Which of 12 crystals of space group I-4 has a band gap of 3.673 eV, within 0.200 eV? The band gap is calculated with r2SCAN in VASP 6.6.1, one candidate at a time. The candidates and their mean nearest-neighbour distances, as obtained in earlier calculations, are as follows.

\begin{tabular}{lr}
\hline
candidate & mean nearest-neighbour distance (Å) \\
\hline
TiSnSe4 & 2.43 \\
AlGaAg2Se4 & 2.47 \\
GaIn4As5 & 2.55 \\
Zr2HfTiO8 & 1.97 \\
CdCuAgSnSe4 & 2.49 \\
Zn2SiSnAs4 & 2.43 \\
BAsO4 & 1.51 \\
Si2GeSnN4 & 1.92 \\
AlGaAg2S4 & 2.34 \\
ZrHfTi2O8 & 1.90 \\
MgHg4Te4Se & 2.75 \\
Al2CdSe4 & 2.44 \\
\hline
\end{tabular}

Earlier results for crystals of space group I-4 show that those with a larger mean nearest-neighbour distance mostly have a smaller band gap. This guides the choice of candidates. Candidate 1, MgHg4Te4Se, yields 0.152 eV. That is too low, so a crystal with a smaller mean nearest-neighbour distance comes next: Zr2HfTiO8, with a mean nearest-neighbour distance of 1.97 Å. It gives 3.864 eV. This is the crystal the search was looking for.